### Shear modulus across crystals that contain lanthanum: a search for a target value

The target is a shear modulus of 29.34 GPa, with a tolerance of 3.00 GPa. We compute candidates from 14 crystals that contain lanthanum one after the other, using SevenNet-0 in SevenNet. For each candidate, the mean nearest-neighbour distance is known from earlier calculations. The table lists these values.

| candidate | mean nearest-neighbour distance (Å) |
|---|---|
| LaLuAl2O6 (P4/mmm) | 2.010 |
| KLaTi2O6 (Pmm2) | 2.066 |
| LaNbGe3 (P6_3/mmc) | 2.699 |
| LaIn (CsCl type) | 3.429 |
| LaMnAs (P4/nmm) | 2.734 |
| La2ScInO6 (P2_1/c) | 2.191 |
| LaAgO2 (R-3m) | 2.166 |
| LaAlO3 (Imma) | 2.030 |
| KLaC2O6 (Pmn2_1) | 1.566 |
| La4InSi4Sn (P4/m) | 2.823 |
| LaScAl4 (Pmma) | 2.883 |
| La2ScInO6 (R3) | 2.177 |
| La4BiSb (I4mm) | 3.325 |
| CaLaTiAlO6 (F-43m) | 2.065 |

Among crystals that contain lanthanum, a larger mean nearest-neighbour distance has mostly gone together with a lower shear modulus in earlier results, and the search makes use of this.

1. We start with La2ScInO6 (R3). The calculation gives 52.58 GPa.
2. Since the result is too high, we go to a larger mean nearest-neighbour distance: LaNbGe3, at 2.699 Å, gives 28.16 GPa.

The result lies within the tolerance. We take this crystal as the answer and end the search.